## Finding the share of I replaced by Br at which GeI2 (single layer) reaches a wanted electron affinity

This search targets an electron affinity of 4.090 eV (within 0.020 eV) for GeI2 (single layer), varying the share of I replaced by Br. All runs use PBEsol in VASP. Runs can be performed at 0, 50, 75 and 100 %, but not at any intermediate setting.

We start at 50 %, which gives 4.035 eV. That is below the target. A second run, at 0 %, gives 3.742 eV and shows the direction. We reverse direction and run at 75 %, obtaining 4.095 eV. The result falls within the tolerance, and no further runs are needed.